Using rev-vdW-DF2 in CP2K 2026.2, we go through 10 crystals of space group R3m that contain nitrogen one by one, looking for a density of 6.418 g/cm³ within 0.100 g/cm³.

The mean atomic mass of each candidate is known beforehand and is shown below.

| candidate | mean atomic mass (u) |
|---|---|
| AgCSN | 41 |
| B2PN | 17 |
| InAlN2 | 42 |
| InBN2 | 38 |
| CaRuN2 | 42 |
| AuCSN | 64 |
| LiCSN | 16 |
| BaRuN2 | 67 |
| CuCSN | 30 |
| GeSn2N4 | 52 |

Among crystals of space group R3m that contain nitrogen, a higher mean atomic mass has mostly gone with a higher density in earlier results. We use that to guide the choice.

Our first calculation is for InAlN2 and gives 5.333 g/cm³. That is too low, so a crystal with a higher mean atomic mass is next: AuCSN, whose mean atomic mass is 64 u. It gives 5.023 g/cm³. With AuCSN, the result went the wrong way despite the rule of thumb. The mean atomic mass is not the whole story, but we continue. Result too low. Next candidate BaRuN2, mean atomic mass 67 u, higher than before. Result 6.350 g/cm³. This crystal meets the requirement, which finishes the search after three runs.